This section searches 12 films that contain zinc for a crystal with an ionisation energy of 5.465 eV, allowing a deviation of 0.070 eV. Calculations with HSE06 in VASP are carried out for one candidate after another. All structures had first been relaxed using PBEsol, and these calculations start from the relaxed geometries. The following table summarizes the band gap of the candidates, as obtained in earlier calculations.

```
candidate         crystal structure                    film  band gap (eV)
CsKZn2P2(11-20)                   –  8 Å, Cs at the surface            2.0
Zn3Se2S(10-10)                    –  10 Å, S at the surface            3.1
ZnHgTeSe(11-20)                P3m1                   8.6 Å            1.9
MgZn2S3(11-20)                 P3m1                   7.7 Å            3.9
ZnGeN2(010)                  Pna2_1                  16.0 Å            3.0
HgZnTe2(11-20)                  R3m                   6.7 Å            1.8
MgZn2CdS4(11-20)                R3m                   9.8 Å            3.4
Zn3W3Se4O8(001)                   –  7 Å, Se at the surface            0.7
Zn2TeSe(10-10)                    –  7 Å, Se at the surface            2.9
ZnO(10-10)                 wurtzite                  11.2 Å            2.5
ZnAlPS(11-20)                     –  13 Å, P at the surface            2.6
ZnCdSe2(010)                     Cm                   4.1 Å            3.4
```

The choice is guided by earlier results for films that contain zinc, in which a larger band gap was mostly accompanied by a higher ionisation energy.

The search begins with MgZn2CdS4(11-20), and the calculation gives 6.706 eV. This is too high, so the next candidate should have a smaller band gap: ZnAlPS(11-20), with 2.6 eV. It gives 6.389 eV. The result lies above the target, so the search turns to ZnHgTeSe(11-20), whose band gap of 1.9 eV is smaller. Its calculated value is 5.936 eV. The value exceeds the target. The next choice is HgZnTe2(11-20), which has a smaller band gap of 1.8 eV, and the calculation gives 5.502 eV. Since this result is within the tolerance of the target value, the search among the candidates is complete.